### Which of the crystals that contain silicon reaches a target volume per atom

The question is which of 13 crystals that contain silicon has a volume per atom of 15.1 Å³, to within 0.7 Å³. We answer it with r2SCAN calculations in VASP, one candidate at a time. The table below lists the mean atomic mass of each candidate, which is known beforehand.

```
candidate    structure  mean atomic mass (u)
Ta5SiC6           P31m                  83.7
HfSiSe4       I4_1/amd                  87.1
SiSn3             P3m1                  96.1
ZrSiC2              Pm                  35.8
HfSi2GeO8         Pmmm                  36.3
CoNi4PdSi12       Cmmm                  41.0
SiSn2Pb5          P3m1                 162.7
BaSi2             Pnma                  64.5
SiSn6O8          F-43m                  57.9
ZrTi3Si4          Pmmm                  43.4
SnSiO4          C222_1                  35.1
TiTaNbSi3         I4mm                  67.7
ZrTi7Si8          Pmmm                  40.7
```

Earlier results for crystals that contain silicon show that those with a higher mean atomic mass mostly have a larger volume per atom, and this trend guides the choice among the candidates.

For TiTaNbSi3, the first candidate, we obtain a volume per atom of 16.8 Å³.

Being above the target, this points to a crystal with a lower mean atomic mass, and SiSn6O8, at 57.9 u, yields 18.5 Å³.

Here SiSn6O8 breaks the expected trend, ending further from the target, and mean atomic mass therefore cannot decide alone. The search continues. To bring the value down, we select ZrTi3Si4, whose mean atomic mass of 43.4 u is lower, and obtain 15.3 Å³.

The result identifies this crystal as the one sought.